### Maximum atomic spin moment of HfVTe2S2 (single layer) as a function of share of Te replaced by Se

The question is this. At what share of Te replaced by Se does the maximum atomic spin moment of HfVTe2S2 (single layer) reach 1.29 μB, within 0.01 μB? We answer it with PBEsol calculations in GPAW with local orbitals. Structural relaxation was done first, with r2SCAN, not with the method used for the values here. The available settings are 0, 25, 50, 75 and 100 %. No others can be run.

A first calculation at 0 % gives 1.31 μB.

Starting at an extreme setting gave a value that was too high. Only one direction is now open. The next run uses 50 % and returns 1.24 μB.

A straight line through the last two runs reaches the target at about 14 %. The nearest setting available is 25 %. It gives 1.29 μB.

The result falls within the tolerance. No further runs are needed.